At which biaxial strain in the (0001) plane does the volume per atom of Co5Cu (P-3m1) come to 11.19 Å³, within 0.03 Å³? Calculations with MACE-MPA-0 in MACE 0.3.16 are used to answer this. Results can be obtained for -1.6, -0.8, 0, +0.8 and +1.6 %, and for no setting in between or beyond.

Starting at 0 %, the result is 11.07 Å³.

So far the result is too low. It is known that stretching a crystal usually gives it more volume. This points to +1.6 % as the next setting, and it gives 11.33 Å³.

The last two runs define a straight line that meets the target at about +0.74 %. Running at the nearest available setting, +0.8 %, gives 11.20 Å³.

This is within the tolerance, and the search ends here.